Here is how I found the strain along [001] under uniaxial stress at which BiClO (P4/nmm) has a minimum direct gap of 3.461 eV, to within 0.008 eV. All runs were done with r2SCAN+D4 in VASP. Runs are possible only at -2, -1, 0, +1 and +2 %, so that is the set of settings to choose from.

My starting point was 0 %, and the result there was 3.437 eV. The value was too low. A single run says nothing about the direction, so the second run went to -1 %, where the result was 3.373 eV.

The change went the wrong way, so I turned around and ran +1 %. That gave 3.475 eV. No setting reached the target in the end. 0 % and +1 % are neighbours among the available settings, and 3.461 eV lies between their results, yet neither result falls within the tolerance. The closer of the two is +1 %, with 3.475 eV, and a straight line between them reaches the target at about +0.6 %.